**Pressure required for a target minimum direct gap in Mg2Ge (antifluorite)**

To find at which pressure the minimum direct gap of Mg2Ge (antifluorite) comes to 1.73 eV, within 0.01 eV, we ran calculations with r2SCAN in VASP. Only the settings 0, 0.5, 1 and 1.5 GPa can be used for the calculations.

The search begins at 1 GPa. The result is 1.80 eV.

That is above the target, but one point does not tell which way to go. A run at 0 GPa gives 1.69 eV.

A linear estimate from the last two runs puts the target at about 0.36 GPa. We run the nearest available setting, 0.5 GPa, and get 1.75 eV.

No available setting meets the tolerance. The target of 1.73 eV lies between the results for the neighbouring settings 0 GPa and 0.5 GPa, but neither result is close enough. The nearer one is 0.5 GPa, at 1.75 eV. A straight line between the two results reaches 1.73 eV at about 0.33 GPa.